Goal: a volume per atom of 11.43 Å³ for HfTiNb2O8 (Pm), within 0.02 Å³, by varying the pressure. All runs use PBEsol in VASP 6.6.1. Runs are possible only at 0, 2, 4 and 8 GPa.

Run 1 at 0 GPa: 11.53 Å³. So far the value is too high. Given that pressure lowers the volume per atom, 4 GPa is run next and produces 11.34 Å³.

From a straight line through the last two results, the target lies near 2.1 GPa. At 2 GPa, the closest available setting, the result is 11.43 Å³. This is within the tolerance, so the search ends.

For reference, the runs described above are listed below in the order they were carried out.

| pressure (GPa) | volume per atom (Å³) |
|---|---|
| 0 | 11.53 |
| 4 | 11.34 |
| 2 | 11.43 |